Finding the pressure at which ZnSnO2 (P4mm) reaches the wanted lattice parameter a

This report tracks a search for the pressure that brings the lattice parameter a of ZnSnO2 (P4mm) to 3.8056 Å within 0.0030 Å, using r2SCAN+rVV10 in VASP. Only the settings 0, 1.5, 3, 4.5 and 6 GPa are available for runs.

The first run, at 0 GPa, gives 3.8290 Å. It is known that pressure usually shortens the lattice parameters. With the value too high, the next setting is 1.5 GPa, and it gives 3.8116 Å.

Still short of the target after a step in the right direction. The next run, at 3 GPa, gives 3.7982 Å. The target of 3.8056 Å lies between the results for 1.5 GPa and 3 GPa, which are neighbouring settings, but neither result is within tolerance. The closest is 1.5 GPa, with 3.8116 Å. A straight line between the two results reaches the target at about 2.2 GPa.